We look for the biaxial strain in the (0001) plane that brings the density of WSnS4 (P-6m2) to 6.00 g/cm³, within 0.02 g/cm³, using PBE+D3(BJ) calculations in VASP 6.6.1. The accessible settings are limited to -2.4, -1.2, 0, +1.2 and +2.4 %.

The first run, at 0 %, gives 6.11 g/cm³. The result so far is too high. As stretching a crystal usually lowers its density, the search moves to +1.2 %, which yields 5.99 g/cm³. The result is close enough to 6.00 g/cm³, and the search is complete after two runs. For exactly 6.00 g/cm³, interpolation between runs gives about +1.10 %.